At which strain along [100] under uniaxial stress does the volume per atom of ScInN2 (Cm) come to 11.857 Å³, within 0.008 Å³? This is answered with PBEsol in VASP. Runs are available only at -3.6, -2.4, -1.2 and 0 %.

The search starts at 0 %. This gives 11.912 Å³.

The result so far is too high. Since stretching a crystal usually gives it more volume, the next setting is −1.2 %. It gives 11.853 Å³.

That is within the tolerance, so no further run is needed.